Which of the crystals of space group Cm that contain phosphorus reaches the wanted density

Task: among 10 crystals of space group Cm that contain phosphorus, find one whose density is 4.17 g/cm³, within 0.07 g/cm³. The density comes from PET-MAD-S 1.6 calculations in UPET, done one at a time. The mean atomic mass is already known for every candidate:

\begin{tabular}{lr}
\hline
candidate & mean atomic mass (u) \\
\hline
AlIn3As2P2 & 73 \\
In4AsP3 & 78 \\
In8AsP7 & 76 \\
Al4In2SbAs3P2 & 62 \\
Al3SbPN & 41 \\
Ga6SbAs3P2 & 69 \\
Al3GaIn2P6 & 47 \\
AlGa5Sb5P & 85 \\
Al6GaInAs2P6 & 43 \\
AlB3P2N2 & 19 \\
\hline
\end{tabular}

Previous results for crystals of space group Cm that contain phosphorus suggest a link: a higher mean atomic mass mostly comes with a higher density. The choice of candidates follows this.

1. The first calculation, for In4AsP3, gives 4.93 g/cm³.
2. Since the value is too high, Al3GaIn2P6 is chosen next for its lower mean atomic mass, 47 u. It gives 3.54 g/cm³.
3. Joining the last two results by a straight line suggests a mean atomic mass of about 61 u. Al4In2SbAs3P2, at 62 u, is the nearest remaining candidate and gives 4.16 g/cm³.

That matches the target of 4.17 g/cm³, so this is the crystal sought. The search stops here.